Here the task is to find, among 8 films that contain lead, a crystal with an electron affinity of 4.014 eV, within 0.020 eV. The electron affinity is calculated in VASP 6.6.1 with TPSS, candidate by candidate. The structures entering these calculations are those obtained earlier by relaxation with PBEsol.

Previous calculations provide the band gap for all candidates.

```
candidate       crystal structure                     film  band gap (eV)
BaSn2PbS4(010)                  –  12 Å, Pb at the surface          1.876
Pb2SeS(11-20)                P3m1                    6.3 Å          0.555
SnPbSeS(11-20)                R3m                    8.4 Å          1.009
CaPbTe2(11-20)               R-3m                    9.0 Å          1.542
BaSnPbO4(001)                   –  13 Å, Pb at the surface          2.433
PbTe(001)               rock salt                    9.7 Å          0.890
Pb3SeS2(10-10)              P-3m1                    3.7 Å          0.857
PbS(001)                rock salt                   14.8 Å          0.781
```

Among films that contain lead, a larger band gap has mostly gone together with a smaller electron affinity in earlier results, and the choice of candidates follows this trend.

The first candidate is SnPbSeS(11-20), whose electron affinity comes out as 3.420 eV.

To raise the value, a crystal with a smaller band gap is needed. Pb2SeS(11-20), with 0.555 eV, gives 4.009 eV.

The value matches 4.014 eV within the tolerance, so this is the crystal sought.